At which pressure does BN (R3m) have a band gap of 3.625 eV, within 0.009 eV? The calculations below, done with LDA in SIESTA 5.4.2, answer this. The setup allows runs at 0, 1.5, 3 and 4.5 GPa and at no other settings.

At 1.5 GPa, the first run gives 3.741 eV. That is too high, and one run does not show which way to go, so the second run is at 0 GPa. It gives 3.817 eV. That moved away from the target. Going to the other side, at 3 GPa, gives 3.683 eV. A straight line through the last two runs reaches the target at about 4.3 GPa. The nearest available setting is 4.5 GPa, which gives 3.631 eV. At 4.5 GPa the result, 3.631 eV, meets the target of 3.625 eV. That took four runs.

All runs described above are listed below in the order they were made.

```
pressure (GPa)	band gap (eV)
1.5	3.741
0	3.817
3	3.683
4.5	3.631
```